We seek the pressure at which Al2Ga2Se3S (P3m1) has a lattice parameter a of 3.6436 Å, to within 0.0060 Å, and we use PBE+D3(BJ) in the unnamed code to find it. The setting must come from the list 0, 1.5, 3 and 6 GPa, as these are the only values at which a run is possible.

The first run, at 0 GPa, gives 3.7052 Å. The value so far is too high. Since pressure usually shortens the lattice parameters, the next run moves to 3 GPa, which gives 3.6451 Å. This lies within the tolerance, and the search ends after two runs.